Searching crystals of three elements for a target band gap

The task is to find, among 12 crystals of three elements, one with a band gap of 8.09 eV, to within 0.30 eV. Each candidate needs its own RS-DDH calculation in VASP. The crystal structures were relaxed with r2SCAN before these calculations.

You start from the known mean atomic masses of the candidates, listed below.

| candidate | structure | mean atomic mass (u) |
|---|---|---|
| Al3As2P | I-4m2 | 44 |
| InAlSb2 | Pmn2_1 | 96 |
| LuTaO4 | Cmc2_1 | 70 |
| InAlN2 | Pmn2_1 | 42 |
| TiGeO4 | F-43m | 31 |
| TaIrSi | half-Heusler | 134 |
| PbTiO3 | cubic perovskite | 61 |
| TiGe3O8 | P-4m2 | 33 |
| MgZn5Se6 | Pmm2 | 69 |
| Ba2ZrO4 | I4/mmm | 61 |
| Cd3HgSe4 | P3m1 | 107 |
| TaIrGe | half-Heusler | 149 |

For crystals of three elements, previous calculations show that mean atomic mass and band gap mostly move in opposite directions. A higher mean atomic mass thus points to a smaller band gap, and we choose accordingly.

You start with MgZn5Se6, which gives 2.68 eV. To raise the value, you take TiGe3O8, with a lower mean atomic mass (33 u), and obtain 7.89 eV. The value is close enough to 8.09 eV, so this crystal is the answer.